**Picking one of the films that contain titanium by its surface energy**

Using rigid-ion Morse in LAMMPS, the surface energy of 14 films that contain titanium is calculated one at a time until one comes to 1.409 J/m², within 0.060 J/m².

Here is the mean nearest-neighbour distance of each candidate, as known from earlier calculations:

| candidate | crystal structure | film | mean nearest-neighbour distance (Å) |
|---|---|---|---|
| ZrTi3O8(100) | Cmmm | 9.9 Å | 1.91 |
| ZrTiO4(100) | I-4m2 | 7.7 Å | 1.93 |
| TiNiO3(0001) | R-3 | 4.6 Å | 1.78 |
| CaTiO3(100) | Pnma | 8.2 Å | 1.97 |
| Ti3Zn2O8(0001) | R-3m | 4.7 Å | 1.95 |
| TiSnO4(100) | I-4m2 | 3.8 Å | 1.89 |
| TiZnO3(0001) | R-3 | 9.4 Å | 1.93 |
| Ba2TiO4(001) | I4/mmm | 13.5 Å | 2.21 |
| Li2TiO3(010) | C2/c | 8.6 Å | 1.90 |
| SrCaTi2O6(100) | I-42m | 5.4 Å | 1.97 |
| Sr2TiO4(001) | I4/mmm | 18.8 Å | 2.14 |
| MgTiO3(11-20) | R-3 | 10.1 Å | 1.89 |
| Sr2ZrTiO6(100) | I4/m | 5.7 Å | 2.03 |
| TiSiO4(100) | Cmmm | 15.6 Å | 1.80 |

For films that contain titanium, earlier results suggest that the mean nearest-neighbour distance and the surface energy mostly move in opposite directions: a larger mean nearest-neighbour distance tends to mean a lower surface energy. I chose the candidates with this in mind.

I started with TiSiO4(100), which gave 1.964 J/m².

Since the result is above the target, I moved to a larger mean nearest-neighbour distance and took ZrTi3O8(100) (1.91 Å), which gave 1.818 J/m².

The result lies above the target. The next candidate was CaTiO3(100), with a larger mean nearest-neighbour distance of 1.97 Å, and it gave 1.672 J/m².

A linear estimate from the last two results points to a mean nearest-neighbour distance of about 2.08 Å. I took Sr2ZrTiO6(100), the nearest of those left with 2.03 Å, and got 1.518 J/m².

That is too high, so the next candidate has a larger mean nearest-neighbour distance: Sr2TiO4(001), with 2.14 Å. It gave 0.679 J/m².

After five runs, the search has come up empty. Going by the results so far and the rule we used to steer it, the crystal we want should have a mean nearest-neighbour distance between 2.03 Å and 2.14 Å, but none of the remaining candidates falls in that range. The closest we got was Sr2ZrTiO6(100), at 1.518 J/m².